**The band gap of crystals with the wurtzite structure and a search for a set value**

Which of 12 crystals with the wurtzite structure has a band gap of 0.481 eV, within 0.100 eV? We calculate the band gap for one candidate at a time, using optB88-vdW in CP2K.

Below is the mean nearest-neighbour distance of each candidate. These numbers are from earlier calculations.

```
candidate,mean nearest-neighbour distance (Å)
CuH,1.75
BSb,2.29
InN,2.19
BP,1.97
GaN,1.97
GaP,2.39
AlN,1.89
SnC,2.21
HgSe,2.73
CdSe,2.69
AlSb,2.69
SiC,1.89
```

Among crystals with the wurtzite structure, a larger mean nearest-neighbour distance mostly goes with a smaller band gap. This is known from earlier results. It guided my choice.

First we calculate GaP. It gives 1.237 eV. Since the result is too high, we look for a larger mean nearest-neighbour distance. CdSe has 2.69 Å. Its result is 0.433 eV. The value is close enough to 0.481 eV. This crystal is the answer.